Calculations with HSE06 in the unnamed code are used to find at which share of Te replaced by S the maximum zone-centre vibration frequency of MgTe (wurtzite) equals 279.2 cm⁻¹, within 4.0 cm⁻¹. Calculations are available only at 0, 25, 50, 75 and 100 %.

The first run, at 25 %, gives 308.7 cm⁻¹. This is above the target. One run does not show which way to go, so a second run is made at 50 %. It gives 332.8 cm⁻¹.

The last step led away from the target, so 0 %, on the opposite side, comes next. It gives 278.6 cm⁻¹. That is close enough to the target of 279.2 cm⁻¹, and the search stops here. An interpolation between runs places exactly 279.2 cm⁻¹ at about 0.5 %.